The share of Os replaced by Fe at which In3Os (P4_2/mnm) reaches a set lattice parameter a

Runs with r2SCAN in VASP 6.6.1 are used to find the share of Os replaced by Fe at which In3Os (P4_2/mnm) reaches a lattice parameter a of 6.82 Å. A deviation of up to 0.01 Å is accepted. Calculations are available only at 0, 25, 50 and 100 %.

Run 1 is at 0 % and gives 7.04 Å. A value that is too high came from the first run. That run used a setting at the end of the range. The remaining candidates all lie on one side. 25 % comes next. The result is 6.99 Å. The value moved toward the target but did not reach it. A run further on, at 50 %, gives 6.93 Å. A linear estimate from the last two runs puts the target near 96 %. The closest setting that can be used is 100 %. The run there gives 6.83 Å. The result matches the target of 6.82 Å within the tolerance. No further run is needed.

All runs are collected in the following table. They appear in the order in which they were carried out.

```json
[
  {"share replaced (%)": 0, "a (Å)": 7.04},
  {"share replaced (%)": 25, "a (Å)": 6.99},
  {"share replaced (%)": 50, "a (Å)": 6.93},
  {"share replaced (%)": 100, "a (Å)": 6.83}
]
```